Which of these 10 crystals that contain nitrogen has a density of 6.6 g/cm³, to within 0.2 g/cm³? We find out by calculating candidates one after another with PBE in VASP 6.6.1. Here is the known mean atomic mass for every candidate.

```
candidate           mean atomic mass (u)
HfTaN2 (P-3m1)                      96.9
Sc3S2N (Immm)                       35.5
AlGa2B3P3N3 (P31m)                  27.8
Ti3InN (Pm-3m)                      54.5
VPbSbN (P3m1)                       98.5
Al2GaInN4 (P3m1)                    36.8
ZrSi4GeN8 (R3m)                     27.7
Nb4As3N (C2)                        76.3
ZrAlN (P31m)                        44.1
In8AsN7 (Cm)                        68.2
```

Among crystals that contain nitrogen, those with a higher mean atomic mass mostly have a higher density as well, judging by earlier results. That shapes which candidate we try.

1. The first candidate is AlGa2B3P3N3, and its density comes out at 3.9 g/cm³.
2. That is too low, so we move to a crystal with a higher mean atomic mass: Ti3InN, at 54.5 u. It gives 6.1 g/cm³.
3. From the last two runs, a linear estimate suggests a mean atomic mass near 60.6 u. In8AsN7 is closest among the rest at 68.2 u, and it comes out at 6.5 g/cm³.

The search is done, since this crystal is the match. Total: three runs.